The change in volume per atom of ZrRu (CsCl type) is to be brought to -1.92 %, within 0.10 %. The required pressure is found by runs with PBEsol, done in VASP. Runs are possible only at 2, 4, 6 and 8 GPa.

The first run is made at 6 GPa. It gives -2.81 %. This is too low. From one run, the direction is not known. So a second run is made at 8 GPa. It gives -3.66 %. A straight line through the last two runs reaches the target at about 3.9 GPa. The nearest available setting is 4 GPa. It gives -1.92 %. The result is close enough to -1.92 %, and the search is complete.

The following table shows all runs described so far. Earlier runs are placed first.

| pressure (GPa) | change in volume (%) |
|---|---|
| 6 | -2.81 |
| 8 | -3.66 |
| 4 | -1.92 |